Which of these 12 crystals that contain bismuth has an elastic constant C44 of 22 GPa, to within 1 GPa? To find out, we calculate the elastic constant C44 for one candidate at a time, using PET-OMat-S in UPET 0.3.1.

Earlier calculations give us the mean nearest-neighbour distance of every candidate. These values are collected in the following table.

<table>
<tr><th>candidate</th><th>structure</th><th>mean nearest-neighbour distance (Å)</th></tr>
<tr><td>Ba2VBiO6</td><td>P4/mmm</td><td>2.20</td></tr>
<tr><td>Cr2BiPO6</td><td>R3</td><td>1.83</td></tr>
<tr><td>GaInBiAs</td><td>R3m</td><td>2.61</td></tr>
<tr><td>LiCeBi</td><td>half-Heusler</td><td>2.98</td></tr>
<tr><td>GaInBi2</td><td>P3m1</td><td>2.85</td></tr>
<tr><td>Ni3Bi3S8</td><td>R-3m</td><td>2.36</td></tr>
<tr><td>FeRuBi2O6</td><td>R3</td><td>2.10</td></tr>
<tr><td>Ga2BiAs</td><td>P3m1</td><td>2.58</td></tr>
<tr><td>Y2CoAgBi2</td><td>R3m</td><td>2.78</td></tr>
<tr><td>Sr3BiP</td><td>P-6m2</td><td>3.07</td></tr>
<tr><td>HfCdBi2</td><td>R-3m</td><td>3.24</td></tr>
<tr><td>LaPb2BiO6</td><td>R-3</td><td>2.27</td></tr>
</table>

Let us use what is already known about crystals that contain bismuth. For these crystals, earlier results show that a larger mean nearest-neighbour distance mostly comes with a lower elastic constant C44, and this helps us decide which candidate to try.

We begin the search with HfCdBi2. The result is 1 GPa. Too low. So the next pick has a smaller mean nearest-neighbour distance. GaInBiAs, with 2.61 Å, gives 20 GPa. A linear estimate from the last two results suggests a mean nearest-neighbour distance of about 2.54 Å. Among the crystals still left, Ga2BiAs is nearest, at 2.58 Å. Its result is 12 GPa. The result for Ga2BiAs does not follow the rule of thumb and moves away from the target. So we should not rely on the mean nearest-neighbour distance alone. The search continues. Since the value is too low, a crystal with a smaller mean nearest-neighbour distance is chosen next. This is LaPb2BiO6, with 2.27 Å, and it gives 42 GPa. From a straight line through the two most recent results, we aim for a mean nearest-neighbour distance of about 2.48 Å. The nearest candidate left is Ni3Bi3S8, at 2.36 Å, and the calculation gives 22 GPa. This falls within the tolerance, so the search is complete after five runs, and this crystal is our answer.